### Finding the wanted effective electron mass among crystals of three elements

The question is which of 12 crystals of three elements has an effective electron mass of 0.112 mₑ, within 0.020 mₑ. I calculate the effective electron mass with rev-vdW-DF2 in CP2K 2026.2, one candidate at a time.

Earlier calculations give the minimum direct gap for each candidate, listed below.

```
candidate,structure,minimum direct gap (eV)
GeSn3O4,C2/m,2.0
MoSeS,R3m,1.6
PtSnS4,P-3m1,1.3
KNbO3,cubic perovskite,2.1
HfGe5N8,I-4,1.2
Al5InP6,P3m1,1.6
BaGeF4,P4/nmm,4.0
ZrSiC2,R3m,1.0
BaTiO3,P4mm,2.2
CdZnS2,P-4m2,1.2
SrHfO3,Imma,4.1
PbBi2Se4,R-3m,0.3
```

Among crystals of three elements, a larger minimum direct gap mostly goes with a larger effective electron mass, according to earlier results. That guides which candidate I try.

1. My first calculation is for MoSeS and gives 0.639 mₑ.
2. Too high, so I move to a smaller minimum direct gap. ZrSiC2 has 1.0 eV and comes out at 0.478 mₑ.
3. The value is too high. Next is PbBi2Se4, with a smaller minimum direct gap of 0.3 eV, and it gives 0.125 mₑ.

This meets the target 0.112 mₑ within the tolerance, and the search ends with this crystal.